This section finds, by HSE06 calculations in the unnamed plane-wave code, the biaxial strain in the (001) plane at which the density of CuAuPd4Sn2 (Pmmm) comes within 0.02 g/cm³ of 12.09 g/cm³. Calculations are available only at -4.5, -3, -1.5 and 0 %.

The search begins at -4.5 % with a result of 12.19 g/cm³. It is known that stretching a crystal usually lowers its density. As the value so far is too high, the search continued with -1.5 %. The result was 11.94 g/cm³. A straight line through the last two results puts the target near -3.3 %. At -3 %, the nearest setting available, the value is 12.08 g/cm³. This satisfies the tolerance for the target value 12.09 g/cm³, and the search ends after three runs.